The aim of this part of the work was to locate the biaxial strain in the (001) plane for which the maximum zone-centre phonon frequency without LO shift of MgF2 (rutile) equals 482 cm⁻¹ within a tolerance of 3 cm⁻¹. The calculations were carried out with PBE in VASP 6.6.1. Since runs are possible only at -2, -1, 0, +1 and +2 %, the answer is restricted to these values.

We began at 0 %, where the calculation yields 494 cm⁻¹. As this exceeds the target and the direction of the dependence was not yet known, we made a second run at -2 % and obtained 520 cm⁻¹. From a linear estimate through the previous two runs, the target should lie at about +0.9 %. The closest setting that can be used is +1 %, and it gives 481 cm⁻¹. This value lies within the tolerance, so the search was complete after three runs.